This part of the data set asks at which strain along [111] under uniaxial stress the mean nearest-neighbour distance of GePb (zinc blende) reaches 2.7335 Å, within 0.0010 Å. The answer comes from calculations with r2SCAN+rVV10 in VASP. Calculations exist at -1.6, -0.8, 0, +0.8 and +1.6 %. Settings in between were not run.

The first run, at 0 %, gives 2.7431 Å. At this point the value is too high. The search continues on the side given by the fact that stretching a crystal usually moves its atoms apart, which leads to −0.8 % and a result of 2.7334 Å. That lies close enough to the target of 2.7335 Å, so no further runs are needed. For exactly 2.7335 Å, interpolation between the runs gives a setting of about −0.792 %.